## Selecting the strain along [1-100] under uniaxial stress for a given transverse strain in HfTaAl3C4 (P-6m2)

Calculations with SevenNet-l3i5 in SevenNet are used to find the strain along [1-100] under uniaxial stress at which the transverse strain of HfTaAl3C4 (P-6m2) matches −0.281 %, with a tolerance of 0.050 %. Runs were possible at -1.6, -0.8, +0.8 and +1.6 % only, and the discussion below is confined to these settings.

As a starting point, the calculation at −1.6 % gives 0.513 %. At +0.8 %, the calculation gives −0.251 %. This setting was selected because the preceding value was too high and because a crystal that is stretched in one direction usually shrinks across it. With this result, the target of −0.281 % is met within the tolerance, and the search concludes after two runs.